### Locating a wanted ionisation energy among films with (11-20) faces that contain tellurium

To find an ionisation energy of 4.793 eV, within 0.040 eV, among 12 films with (11-20) faces that contain tellurium, we evaluate the candidates one at a time with LDA in GPAW. Before these calculations, the crystal structures had been relaxed with PBEsol.

For each candidate, earlier calculations already provide the band gap. The following table summarises these values.

| candidate | crystal structure | film | band gap (eV) |
|---|---|---|---|
| ZnTe(11-20) | wurtzite | 10.7 Å | 1.8 |
| LiInTe2(11-20) | P3m1 | 9.0 Å | 1.0 |
| AlAuTe2(11-20) | P3m1 | 6.6 Å | 0.5 |
| GeTe(11-20) | R3m | 12.5 Å | 0.6 |
| MgCdTe2(11-20) | P3m1 | 9.1 Å | 2.0 |
| Zn2HgTe3(11-20) | P3m1 | 8.8 Å | 1.2 |
| Zn2TeSe(11-20) | P3m1 | 10.3 Å | 1.6 |
| Al2TeC(11-20) | R3m | 5.4 Å | 0.1 |
| MnTe(11-20) | wurtzite | 4.4 Å | 0.3 |
| CdHgTeS(11-20) | P3m1 | 4.4 Å | 1.9 |
| Cd3TeSe2(11-20) | P3m1 | 8.8 Å | 1.2 |
| InAuTe2(11-20) | P3m1 | 6.8 Å | 0.7 |

The choice follows a trend from earlier results for films with (11-20) faces that contain tellurium: those with a larger band gap mostly have a higher ionisation energy.

A calculation for LiInTe2(11-20), the first candidate, yields 5.571 eV. To bring the result down, the next candidate is Al2TeC(11-20), whose band gap of 0.1 eV is smaller. It gives 4.580 eV. From the last two results, a linear estimate places the target at a band gap of about 0.3 eV. We choose MnTe(11-20), whose band gap of 0.3 eV is nearest, and obtain 4.816 eV. With this result, the search has found the crystal it looks for.